## Density of HfTiB2 (Pmc2_1) as a function of strain along [100] under uniaxial stress

Task: find the strain along [100] under uniaxial stress at which HfTiB2 (Pmc2_1) has a density of 8.79 g/cm³, within 0.01 g/cm³. The runs use PET-MAD-S 1.6 in UPET. The choice of setting is limited to -2, -1, 0, +1 and +2 %.

The first run is at 0 %. It gives 8.72 g/cm³.
So far the value is too low. Since stretching a crystal usually lowers its density, we move to -2 %. The result is 8.86 g/cm³.
A linear estimate from the last two runs gives about -1.0 %. The closest setting we can use is -1 %. The result is 8.79 g/cm³.
That is close enough. The search took three runs.